Target: a density of 10.66 g/cm³ for ZrTa2Nb3N6 (C2/m), within 0.03 g/cm³. The pressure is varied, and each run is calculated with PET-MAD-S 1.6 in UPET. Only the settings 0, 4, 8 and 12 GPa are accessible to the calculations.

The first run, at 12 GPa, gives 10.72 g/cm³. Because pressure raises the density, a value that is too high points to the next setting, 8 GPa. It gives 10.55 g/cm³. No available setting reaches the target of 10.66 g/cm³ within tolerance. The results for the neighbouring settings 8 GPa and 12 GPa bracket it, but neither is close enough. The closest is 12 GPa, with 10.72 g/cm³, and a straight line between the two results reaches the target at about 10.6 GPa.